We seek the biaxial strain in the (0001) plane at which CdCN2 (R-3m) has a strain normal to the plane of 0.324 %, to within 0.060 %. The answer comes from r2SCAN calculations run in the unnamed plane-wave code. The accessible settings are limited to -1, -0.5, +0.5 and +1 %.

The initial run is made at +0.5 % and gives -0.303 %. The value so far is too low. It is known that a crystal that is stretched in a plane usually gets thinner across it. The next run therefore uses -0.5 %, which gives 0.294 %. This result is within the tolerance. No further run is needed.